This page tracks a search for the pressure that brings the lattice parameter a of GeO2 (rutile) to 4.3648 Å within 0.0040 Å, with each run done in UPET at the PET-OMAD-S level. The settings open to us are 0, 4, 8 and 12 GPa, and no runs are possible in between.

The first run, at 0 GPa, gives 4.4266 Å.

Our current value is too high. Physics points the way here: pressure usually shortens the lattice parameters. Following that, we moved to 4 GPa and obtained 4.3947 Å.

The linear estimate from the last two runs is about 7.7 GPa. The closest setting we can use is 8 GPa, which yields 4.3660 Å.

The result is within the tolerance, which completes the search after three runs.